**Finding a crystal with a given minimum direct gap among crystals that contain germanium**

The question was which of 14 crystals that contain germanium had a minimum direct gap of 0.981 eV, within 0.100 eV. We calculated the minimum direct gap one candidate at a time, with PBEsol in GPAW.

The table below gave the mean nearest-neighbour distance for every candidate, taken from earlier calculations.

```json
[
  {"candidate": "Rb2Ge2Br3Cl3 (P-4m2)", "mean nearest-neighbour distance (Å)": 2.85},
  {"candidate": "Ge2SnTe2Se (Cm)", "mean nearest-neighbour distance (Å)": 2.79},
  {"candidate": "Si2GeSnO8 (P-4m2)", "mean nearest-neighbour distance (Å)": 1.65},
  {"candidate": "SiGeSn2Se4S4 (C2)", "mean nearest-neighbour distance (Å)": 2.27},
  {"candidate": "Ag2GePbS4 (Ama2)", "mean nearest-neighbour distance (Å)": 2.35},
  {"candidate": "TiGe3O6 (P4/mmm)", "mean nearest-neighbour distance (Å)": 2.03},
  {"candidate": "Cs2GeSnI6 (R3m)", "mean nearest-neighbour distance (Å)": 3.20},
  {"candidate": "Ge4Te2SeS (Cm)", "mean nearest-neighbour distance (Å)": 2.65},
  {"candidate": "Zn2GeSnN4 (Pc)", "mean nearest-neighbour distance (Å)": 1.94},
  {"candidate": "YNbGe2O8 (I-4)", "mean nearest-neighbour distance (Å)": 1.85},
  {"candidate": "GePb2O6 (C2)", "mean nearest-neighbour distance (Å)": 1.94},
  {"candidate": "SiGeSnN4 (I2_12_12_1)", "mean nearest-neighbour distance (Å)": 1.81},
  {"candidate": "Si3GeO8 (Pmmm)", "mean nearest-neighbour distance (Å)": 1.79},
  {"candidate": "HfSi2GeO8 (Imm2)", "mean nearest-neighbour distance (Å)": 1.81}
]
```

For crystals that contain germanium, earlier results suggested that when the mean nearest-neighbour distance was larger, the minimum direct gap was mostly smaller. That steered the choice.

1. The first candidate was HfSi2GeO8, and its minimum direct gap came out as 2.662 eV.
2. With the result above the target, we chose Ag2GePbS4, which had a larger mean nearest-neighbour distance at 2.35 Å, and got 1.250 eV.
3. That was too high, so the next crystal had a larger mean nearest-neighbour distance. It was Ge4Te2SeS, with 2.65 Å, and it gave 0.429 eV.

Here is how this one ended. We were aiming for 0.981 eV, and by then the results and the search rule had narrowed the mean nearest-neighbour distance to the range from 2.35 Å to 2.65 Å. None of the candidates still untried fell inside it, so the search stopped. The closest value came from Ag2GePbS4, with 1.250 eV.